## Tuning the minimum optical phonon frequency of LiCoO2 (P6_3mc) through the biaxial strain in the (0001) plane

The minimum optical phonon frequency of LiCoO2 (P6_3mc) depends on the biaxial strain in the (0001) plane. We look for the biaxial strain in the (0001) plane that gives 75 cm⁻¹, within 1 cm⁻¹. For this we run PBEsol calculations in VASP. The calculations can be done only at -2.25, -1.5, -0.75 and 0 %.

At 0 %, the first run gives 65 cm⁻¹. The first run was made at an extreme setting. Its result was too low. That leaves only the settings on one side. The next choice is −0.75 %, which gives 69 cm⁻¹. The result moved toward the target and stopped short. The next setting is −1.5 %, further on. It yields 72 cm⁻¹. The last two runs give a linear estimate of about −2.25 %. The nearest available setting is −2.25 %. There we get 75 cm⁻¹. The value lies within the tolerance. We stop after four runs.